The question addressed by these r2SCAN calculations in VASP is at which pressure the band gap of GaBN2 (Pmm2) equals 2.823 eV, within a tolerance of 0.007 eV. The geometries of the crystals come from an earlier relaxation with r2SCAN+rVV10. Runs can be performed at 0, 1.5, 3 and 4.5 GPa, and at no settings in between.

A first calculation at 3 GPa returns 2.805 eV. This is too low, and a single run does not show which direction to go, so a second run is made at 4.5 GPa. It gives 2.825 eV. The value is close enough to the target, and the search ends after two runs.